### Which of the crystals that contain arsenic had the wanted transverse speed of sound

Which of 9 crystals that contain arsenic had a transverse speed of sound of 4.37 km/s, within 0.08 km/s? The transverse speed of sound was calculated for one candidate at a time with PET-MAD-S 1.6 in UPET 0.3.1. Below are the candidates together with their volume per atom, as found in earlier calculations.

\begin{tabular}{lr}
\hline
candidate & volume per atom (Å³) \\
\hline
Al3GaInAs5 (R3m) & 23.962 \\
AlInAs2 (P3m1) & 25.586 \\
Zr4GeAs7 (Pm) & 19.261 \\
B3SbAs2 (Imm2) & 15.067 \\
Al5Ga3Sb4As4 (Cm) & 26.423 \\
AlIn4SbAsP3 (Pm) & 26.837 \\
Al5InAs5P (Pm) & 23.353 \\
In4As2PN (R3m) & 24.224 \\
B3AsPN (P3m1) & 10.456 \\
\hline
\end{tabular}

This rule held for crystals that contain arsenic in earlier results: those with a larger volume per atom mostly had a lower transverse speed of sound. It shaped the order of the search. The first candidate was Al5InAs5P, with a transverse speed of sound of 3.11 km/s. Since the value was below the target, B3SbAs2 was tried next, with a smaller volume per atom of 15.067 Å³. The result was 4.36 km/s. With that result, the search had found its crystal after two runs.